The question is which of 10 crystals of four elements reaches a formation energy of -0.4228 eV/atom, within 0.0800 eV/atom. I compute the candidates one by one with PBEsol in GPAW 26.7.0. For all candidates, the mean atomic mass is known in advance:

| candidate | mean atomic mass (u) |
|---|---|
| AlInB2O6 (R-3) | 26 |
| YSc3InN5 (Cmcm) | 41 |
| Li2ScBiS4 (C2/m) | 50 |
| Al3In2AsP4 (Imm2) | 51 |
| RbK3Na4Te4 (P-43m) | 67 |
| MgCdTeS (P3m1) | 74 |
| HfSi2SnO8 (I-4) | 40 |
| Ca2FePbO6 (I4/m) | 44 |
| NbAlCuAg (P4mm) | 73 |
| Pb3TeSeS (I4mm) | 143 |

In earlier results for crystals of four elements, the formation energy mostly rises with the mean atomic mass, so a higher mean atomic mass points to a higher formation energy. I picked candidates on that basis.

My first calculation is for HfSi2SnO8 and gives -2.6387 eV/atom. The result is too low. I move to a higher mean atomic mass and try Pb3TeSeS (143 u), which gives -0.4405 eV/atom. With this result, the search is complete. This is the crystal I was after.